# Finding a crystal with a given volume per atom among crystals of space group I4/mmm

Here is the question. Which of these 8 crystals of space group I4/mmm has a volume per atom of 24.52 Å³, within 0.70 Å³? We calculate the volume per atom one candidate at a time, with PBE in VASP 6.6.1.

One thing is known in advance: the mean atomic mass. This table gives it for each candidate.

\begin{tabular}{lr}
\hline
candidate & mean atomic mass (u) \\
\hline
Si2C3 & 18 \\
K3Sc & 41 \\
B5As2 & 29 \\
YNi2P2 & 54 \\
KAs3 & 66 \\
Mg4Se & 35 \\
MoH3 & 25 \\
Ge2S & 59 \\
\hline
\end{tabular}

Here is a rule of thumb for crystals of space group I4/mmm. When the mean atomic mass is higher, the volume per atom is mostly larger, too. Earlier results support this, and we use it to choose. The first candidate is B5As2. Its volume per atom comes out at 15.62 Å³. Too low. We move to K3Sc, whose mean atomic mass is higher at 41 u. That gives 53.08 Å³. Draw a straight line through the last two results. It puts the target at a mean atomic mass of about 32 u. Of the crystals left, Mg4Se comes nearest, at 35 u. It gives 25.49 Å³. Look at the window first. By our rule and the results, the mean atomic mass we want sits between 29 u and 35 u. Now look at what is left to try. Nothing untried lands between those two values. The nearest result came from Mg4Se, with 25.49 Å³.